# Nb2SiC (R-3m): pressure required for a given mean nearest-neighbour distance

Calculations with PBE in Quantum ESPRESSO were used to find at which pressure the mean nearest-neighbour distance of Nb2SiC (R-3m) came to 2.313 Å, within 0.002 Å. The available settings were limited to 0, 5, 10 and 15 GPa, and no runs were made at other values.

A first calculation at 0 GPa yielded 2.331 Å.

The result up to this point was too high. Because pressure usually brings the atoms closer together, the setting was changed to 5 GPa. This gave 2.313 Å. This lay within the tolerance, and no further settings were tried.